Let's find, for LaTaO4 (Cmc2_1), the biaxial strain in the (001) plane at which the minimum direct gap is 3.40 eV, allowing 0.01 eV either way. The calculations are done with PBE in VASP. Before guessing, remember that the setting can only be -1.5, 0, +1.5 and +3 %, because those are the runs we are able to do.

Our first run is at 0 %, and it returns 3.57 eV.

Higher than we want. A single run can't show the direction, so we take -1.5 % next and get 3.67 eV.

If the change were linear, the target would be at about +2.5 %. Nearest to that is +3 %, and the run there gives 3.40 eV.

That is within the tolerance, so we stop.

Here are all the runs from above, listed in the order they were done.

```
strain (%)  minimum direct gap (eV)
0                              3.57
-1.5                           3.67
3                              3.40
```